The minimum direct gap across crystals that contain fluorine and the search for a target value

Which of 12 crystals that contain fluorine reaches a minimum direct gap of 4.9 eV within 0.2 eV? We answer this by calculating each candidate in turn with LDA in Elk. The crystal structures stem from an earlier PBEsol relaxation. The known mean atomic mass of all candidates appears in the table below.

```
candidate         structure  mean atomic mass (u)
ScOF                   R-3m                 26.65
PbClF                P4/nmm                 87.22
Na2LiTlF6             Fm-3m                 37.13
HgF2               fluorite                 79.53
LaOF                   R-3m                 57.97
LuOF                   R-3m                 69.99
CsHgF3     cubic perovskite                 78.10
CsSrF3     cubic perovskite                 55.50
CsF               rock salt                 75.95
CaF2               fluorite                 26.02
Li2ZrF6               P-31m                 24.34
BaBrF                P4/nmm                 78.74
```

Earlier results for crystals that contain fluorine show that those with a higher mean atomic mass mostly have a smaller minimum direct gap. This guides the choice of candidates.

CsSrF3 comes first and gives 6.1 eV.

The result exceeds the target. We therefore pick LuOF, whose mean atomic mass is higher at 69.99 u, and obtain 5.0 eV.

The search therefore ends with this crystal after two runs.